This report tracks a search: we vary the strain along [110] under uniaxial stress for SnPbO2 (P4mm) until its volume per atom reaches 18.041 Å³ within 0.004 Å³, calculating with LDA in SIESTA. We restrict the search to 0, +0.5, +1 and +1.5 %, since the setup allows runs at these settings only.

The first result is 18.066 Å³, at +1 %.

The result so far is too high. Since stretching a crystal usually gives it more volume, the search moves to 0 %, which gives 18.011 Å³.

The last two runs define a straight line that meets the target at roughly +0.55 %. We take +0.5 %, the nearest available setting, and obtain 18.042 Å³.

This falls within the tolerance, which completes the search in three runs.